Which strain along [100] under uniaxial stress gives HfTi3Si2Ge2 (Pm) the wanted mean nearest-neighbour distance

The task is to find the strain along [100] under uniaxial stress that gives HfTi3Si2Ge2 (Pm) a mean nearest-neighbour distance of 2.569 Å within 0.001 Å. Each run is a PBE calculation in CP2K. Calculations can only be done at -2, -1, 0, +1 and +2 %.

The first run is at 0 % and gives 2.564 Å. So far the value is too low. The next setting follows from the fact that stretching a crystal usually moves its atoms apart, which points to +2 %. Its result is 2.573 Å. A linear estimate from the last two points puts the target near +1.1 %. The closest setting that can be run is +1 %, and it gives 2.569 Å. The value is acceptably close to 2.569 Å, so no further runs are needed.